The question addressed here is which biaxial strain in the (0001) plane gives ScInN2 (P3m1) a density of 5.41 g/cm³, to within 0.01 g/cm³. Runs are carried out with PBEsol in VASP. Calculations can be run only at the following settings: -3, -2, -1 and 0 %.

Starting at 0 % yields 5.27 g/cm³.

It is known that stretching a crystal usually lowers its density. With the present value too low, the search therefore moves to −2 %, which returns 5.36 g/cm³.

On a linear estimate from the two most recent runs, the target lies near −3.1 %. A run at −3 %, the nearest available setting, gives 5.41 g/cm³.

The result is within tolerance, which concludes the search.